To find, among 14 crystals that contain hafnium, the one with a linear thermal expansion coefficient at 300 K of 12.4 ×10⁻⁶/K, within 0.3 ×10⁻⁶/K, I calculated the candidates one by one using PBEsol in VASP. Earlier calculations give the formation energy for every candidate, and I have collected these in the following table.

| candidate | structure | formation energy (eV/atom) |
|---|---|---|
| HfCd | P4/nmm | -0.11 |
| HfSnSe4 | I-4 | -0.57 |
| HfRuSi | Pnma | -0.95 |
| Zr3HfN4 | Pm-3m | -1.97 |
| Hf3TiB8 | P6/mmm | -1.09 |
| HfPtRuSi2 | I-4m2 | -0.83 |
| Hf3GeO8 | Immm | -3.12 |
| HfAlCu2 | Heusler | -0.35 |
| Hf2TiC3 | P-3m1 | -0.96 |
| Mg2HfB6 | R-3m | -0.39 |
| HfNiGe | half-Heusler | -0.81 |
| HfTa3C4 | Pm-3m | -0.78 |
| HfTaNbC3 | I4mm | -0.79 |
| ZrHfGe2O8 | I-4 | -2.72 |

Since earlier results for crystals that contain hafnium show that a higher formation energy mostly comes with a larger linear thermal expansion coefficient at 300 K, I let this guide the choice.

The first candidate was HfAlCu2, with a linear thermal expansion coefficient at 300 K of 10.9 ×10⁻⁶/K.

That is too low, so next I took a crystal with a higher formation energy: HfCd, whose formation energy is -0.11 eV/atom. It gave 12.3 ×10⁻⁶/K.

This is therefore the crystal the search was meant to find, reached after two runs.